I search for the strain along [001] under uniaxial stress at which the uniaxial stress of TeO2 (P4_12_12) comes to 1.49 GPa, accepting a deviation of 0.20 GPa. Each run is an r2SCAN calculation in VASP 6.6.1. For the calculations, I am limited to -2, -1, +1 and +2 %.

My first calculation is at -1 %, and the result is -0.91 GPa.
The result is too low. I know that more stretching needs more tensile stress, so the next setting is +1 %. It gives 0.81 GPa.
A linear estimate from the last two runs puts the target at about +1.8 %. I use the nearest setting, +2 %, and obtain 1.48 GPa.
This satisfies the tolerance, so no further run is needed.